Among 14 crystals of space group Imm2 that contain copper, which one has a formation energy of −0.222 eV/atom to within 0.030 eV/atom? We calculate the formation energy with PBE in GPAW, taking one candidate at a time. The known values of the mean atomic mass for all candidates are collected in the table below.

| candidate | mean atomic mass (u) |
|---|---|
| CoCuRu | 74.5 |
| AlNiCu | 49.7 |
| NaInCuS3 | 49.6 |
| CeZnCu | 89.7 |
| Cu2Te | 84.9 |
| CoCu3Ag | 71.5 |
| Cu2GeSe3 | 72.8 |
| NaGaCuS3 | 42.1 |
| TiAl2Cu | 41.3 |
| KInCuS3 | 52.3 |
| ZnCu3O4 | 40.0 |
| Al2NiCu | 44.1 |
| NaAlCuS3 | 34.9 |
| CuAuSn2 | 124.5 |

Earlier results for crystals of space group Imm2 that contain copper show that those with a higher mean atomic mass mostly have a higher formation energy. We use this to guide the choice among the candidates.

Our first calculation is for CoCuRu, and the result is 0.251 eV/atom. Too high. Following the rule of thumb, we move to a lower mean atomic mass and calculate NaAlCuS3 (34.9 u), which gives −0.471 eV/atom. The linear estimate from the last two results is a mean atomic mass of about 48.6 u. Among the remaining crystals, NaInCuS3, with 49.6 u, is nearest, and its value is −0.383 eV/atom. A linear estimate based on the last two points places the target at a mean atomic mass of roughly 76.5 u. We therefore calculate Cu2GeSe3, whose mean atomic mass of 72.8 u is closest, and obtain −0.251 eV/atom. This value lies within the tolerance of the target, so this crystal is the one we were looking for.